At which share of Y replaced by Ga does the density of YCuO2 (P6_3/mmc) reach 5.1 g/cm³, within 0.1 g/cm³? Calculations with PBEsol in VASP answer this. At settings other than 0, 25, 50, 75 and 100 %, no runs can be done.

At 25 %, the first run gives 5.3 g/cm³.

That is too high, and one run does not show which way to go, so a second run follows at 0 %. It gives 5.1 g/cm³. The target of 5.1 g/cm³ is met within the tolerance, and the search is complete after two runs.